The study seeks the pressure at which CuSn (NiAs type) has a mean nearest-neighbour distance of 2.571 Å, within 0.002 Å. We run PBEsol in VASP to find it. Runs are available at 0, 2, 4 and 6 GPa and at no other setting.

The search begins at 0 GPa, which gives 2.587 Å. It is known that pressure usually brings the atoms closer together. As the present result is too high, the search continues with 4 GPa and finds 2.555 Å. Drawing a straight line through the last two results places the target near 2.0 GPa. We take 2 GPa, the nearest setting we can use, and obtain 2.570 Å. The value is close enough to the target, so the search concludes after three runs.